In this example we wanted to know at which biaxial strain in the (0001) plane the band gap of ZnS (P6_3mc) reached 2.65 eV, within 0.01 eV. We answered this with r2SCAN calculations in VASP. We restricted ourselves to -1.6, -0.8, 0, +0.8 and +1.6 %, because no calculations could be carried out at any other setting.

The first run, at +1.6 %, gave 2.55 eV. We had started at one end of the range, and the result there was already too low. Because no setting lay further out on that side, the search could only continue in the other direction. The next run used 0 % and returned 2.73 eV.

We drew a straight line through the last two results. It crossed the target at about +0.71 %, so we ran the nearest available setting, +0.8 %, and got 2.65 eV. This met the target of 2.65 eV within the tolerance, so we stopped.